### Screening crystals that contain nitrogen by effective hole mass

We search among 10 crystals that contain nitrogen for one with an effective hole mass of 0.58 mₑ within 0.01 mₑ, computing one candidate after the other with BLYP in VASP 6.6.1. For each candidate, the table gives the band gap known from earlier calculations.

| candidate | structure | band gap (eV) |
|---|---|---|
| BN | zinc blende | 4.8 |
| ZrZnN2 | P3m1 | 2.1 |
| Zr3Hf3N8 | R-3m | 0.9 |
| MgCN2 | R-3m | 3.8 |
| YScAlN3 | Imm2 | 0.8 |
| MgZrN2 | P3m1 | 2.2 |
| B2PN | P3m1 | 1.1 |
| Zr3Si3N8 | R-3m | 1.2 |
| ZrCdN2 | P3m1 | 1.1 |
| AlN | wurtzite | 4.2 |

Among crystals that contain nitrogen, a larger band gap mostly goes with a larger effective hole mass, according to earlier results. This guides our choice of candidates.

The first candidate is ZrZnN2, and its effective hole mass comes out as 0.48 mₑ. The value lies below the target, so the next candidate has a larger band gap: MgZrN2 at 2.2 eV, giving 0.58 mₑ. With this the target 0.58 mₑ is reached, and this crystal is our answer. The search uses two runs.